**The transverse speed of sound of crystals that contain carbon: locating a target value**

Exercise: which of 15 crystals that contain carbon has a transverse speed of sound of 3.7 km/s, within 0.1 km/s? The transverse speed of sound is calculated with PBEsol in the unnamed code, one candidate at a time.

We start from the mean atomic mass, which is known for all candidates:

```
candidate          mean atomic mass (u)
Ta2MoCN2 (Amm2)                   82.98
Ge2SnC3 (Imm2)                    50.00
Ta4NbC5 (P-6m2)                   87.68
NbAlWC (P6_3mc)                   78.93
TaNb4C2N3 (P-6m2)                 61.86
Ta2NbCN2 (Pm)                     82.47
ScNbC2 (R-3m)                     40.47
HfNb2CN2 (P-3m1)                  67.39
Zr4C3O (Cmmm)                     52.12
NbV3C4 (Pm-3m)                    36.72
Mo2GeC (P-6m2)                    69.14
HfTiPC (P3m1)                     67.34
Zn2Ni6C (Fm-3m)                   54.99
Si7C (Pmm2)                       26.08
SiCN2 (Pmn2_1)                    17.03
```

What do earlier results tell us? For crystals that contain carbon, the transverse speed of sound is mostly lower when the mean atomic mass is higher. We pick candidates with this in mind.

The search begins with SiCN2, which gives 6.6 km/s.

Too high. We move to a higher mean atomic mass and choose NbAlWC (78.93 u). This gives 3.7 km/s.

This is the crystal sought. We found it after two runs.